**Finding the biaxial strain in the (001) plane for a set mean nearest-neighbour distance in Al2Mo (P4/mmm)**

Runs with PBE in the unnamed plane-wave code determine the biaxial strain in the (001) plane at which Al2Mo (P4/mmm) has a mean nearest-neighbour distance of 2.644 Å, within 0.002 Å. Only the settings -1.5, -0.75, 0, +0.75 and +1.5 % are available for this search.

The first run, at 0 %, gives 2.667 Å.
The value so far is too high. Since stretching a crystal usually moves its atoms apart, the search moves to −1.5 %, which gives 2.643 Å.
This lies within the tolerance, so the search stops here.
The runs, interpolated, reach exactly 2.644 Å at about −1.437 %.